Of 13 crystals that contain silicon, one was sought with a minimum direct gap of 1.497 eV, within 0.200 eV. The minimum direct gap was calculated candidate by candidate, using evGW0@r2SCAN in VASP. The calculations started from structures already relaxed with r2SCAN.

Listed below is the mean atomic mass of each candidate, known in advance.

| candidate | structure | mean atomic mass (u) |
|---|---|---|
| Ag4SiGeS6 | P1 | 60 |
| ZrTiSi2O8 | Immm | 27 |
| SiC | P4_2/mnm | 20 |
| Cu4SiGeS6 | P1 | 46 |
| SiSn | zinc blende | 73 |
| SiS2 | C222_1 | 31 |
| SiC | P6_3mc | 20 |
| Si3GeO8 | Cmmm | 24 |
| Si4Ge | C2/m | 37 |
| TiSi2C3 | P3m1 | 23 |
| TiSi3O8 | Cmmm | 22 |
| Zn2Si2As3P | C2 | 55 |
| Si3SnO8 | Cmmm | 28 |

Earlier results for crystals that contain silicon showed that those with a higher mean atomic mass mostly had a smaller minimum direct gap. This guided the choice of candidates.

The search began with ZrTiSi2O8. Result: 3.522 eV. Result too high. Moved to a higher mean atomic mass with Si4Ge (37 u): 1.465 eV. That matched the target of 1.497 eV within the tolerance, and the search among crystals stopped here.